Finding the biaxial strain in the (001) plane at which BaHg (CsCl type) reaches a target Fermi velocity

To find the biaxial strain in the (001) plane that brings the Fermi velocity of BaHg (CsCl type) to 6.606 ×10⁵ m/s (tolerance 0.010 ×10⁵ m/s), we ran a series of PBE+D4 calculations in CP2K. Only the settings -1, 0, +1 and +2 % are accessible in the present set of runs.

A first calculation at 0 % results in 6.711 ×10⁵ m/s.

To establish a direction after this too-high value, we calculated at -1 %, obtaining 6.734 ×10⁵ m/s.

Because the previous step led away from the target, we tried +2 % instead, which yields 6.490 ×10⁵ m/s.

A straight line through the last two runs reaches the target at about +0.6 %. The nearest available setting, +1 %, gives 6.603 ×10⁵ m/s.

This lies within the tolerance, and the search for 6.606 ×10⁵ m/s ended after four runs.